Which value of the strain along [100] under uniaxial stress gives MgZnO2 (P4/mmm) the required minimum direct gap

We want the strain along [100] under uniaxial stress that brings the minimum direct gap of MgZnO2 (P4/mmm) to 4.78 eV, with a tolerance of 0.01 eV. To find it, we run calculations with HSE06 in VASP 6.6.1 at several settings. The structures used here were relaxed beforehand with LDA. Keep in mind that results can be obtained for -1, 0, +1 and +2 % only, so those are the settings we can check.

The first run, at 0 %, gives 4.98 eV.

The value is above the target, but a single run does not show the direction. A second run at +1 % gives 4.88 eV.

From the last two results, a straight line suggests about +2.0 %. So we try +2 %, the nearest available setting. The result is 4.78 eV.

This is within the tolerance. The answer is +2 %, with 4.78 eV, found after three runs.